The band gap of Mo2TeSe2S (P3m1) was calculated with VASP at the PBE+D3(BJ) level for several values of the biaxial strain in the (0001) plane, until a value of 0.188 eV was reached within 0.020 eV. No runs are possible at settings other than -1.6, -0.8, 0, +0.8 and +1.6 %.

A first run at -0.8 % gave 0.502 eV. The first result is above the target, so a second point at +0.8 % was calculated to find the direction of change. A value of 0.313 eV was obtained. Linear estimation from the last two runs gives approximately +1.86 %. The calculation was therefore performed at +1.6 %, the nearest setting available, and gave 0.181 eV. Agreement within the tolerance was thereby reached after three runs, and the search was ended.